The aim is to find the pressure at which Mg2Co3Cu3C2 (P-4m2) has a volume per atom of 11.051 Å³, to within 0.020 Å³. The runs use PBEsol in VASP. Only the settings 0, 2.5, 5 and 7.5 GPa are available, so the search is limited to these values.

We start at 5 GPa and get 10.755 Å³. Because pressure lowers the volume per atom and the current value is too low, the next setting to try is 0 GPa. This yields 11.042 Å³. That result is close enough to the target of 11.051 Å³, and we stop after two runs.